Which of these 11 crystals of space group R3m that contain iodine has a formation energy of −0.95 eV/atom, within 0.03 eV/atom? We calculate the formation energy for one candidate at a time, using PBE in Quantum ESPRESSO 7.5. Here is the mean nearest-neighbour distance for each candidate, as found in earlier calculations:

<table>
<tr><th>candidate</th><th>mean nearest-neighbour distance (Å)</th></tr>
<tr><td>KLiICl</td><td>2.98</td></tr>
<tr><td>CaMgPI</td><td>2.83</td></tr>
<tr><td>Cs2PtI3Cl3</td><td>2.81</td></tr>
<tr><td>Cs2SnI3Cl3</td><td>2.94</td></tr>
<tr><td>Cs2IrI3Cl3</td><td>2.81</td></tr>
<tr><td>LiCuIBr</td><td>2.55</td></tr>
<tr><td>NaLiICl</td><td>2.86</td></tr>
<tr><td>CaZnPI</td><td>2.72</td></tr>
<tr><td>Na3SI</td><td>2.88</td></tr>
<tr><td>CaNiPI</td><td>2.65</td></tr>
<tr><td>KNaLi2I2Cl2</td><td>2.92</td></tr>
</table>

To choose well, we use what earlier results show for crystals of space group R3m that contain iodine, namely that a larger mean nearest-neighbour distance mostly comes with a lower formation energy. First we calculate Cs2IrI3Cl3 and get a formation energy of −1.05 eV/atom. That is too low, so next we try a crystal with a smaller mean nearest-neighbour distance: CaZnPI, whose mean nearest-neighbour distance is 2.72 Å. It gives −0.97 eV/atom. So this is the crystal we were looking for, and the search stops here after two runs.